## Setting the minimum direct gap of ScAl2Ga3N6 (P31m) by varying the biaxial strain in the (0001) plane

Which biaxial strain in the (0001) plane gives ScAl2Ga3N6 (P31m) a minimum direct gap of 2.84 eV, allowing 0.02 eV? The answer comes from calculations with PBEsol, run in Quantum ESPRESSO. Runs can only be done at -0.5, 0, +0.5 and +1 %. Nothing in between is available.

The first run, at +0.5 %, gives 2.62 eV. With the value too low and no trend from one run, the next calculation at +1 % gives 2.51 eV.

The linear estimate from the last two runs puts the target near -0.50 %. We run at -0.5 %, the closest setting, and obtain 2.84 eV. This lies within the tolerance, and the search ends.

All runs from this section appear below in the order of calculation.

```
strain (%)  minimum direct gap (eV)
0.5                            2.62
1                              2.51
-0.5                           2.84
```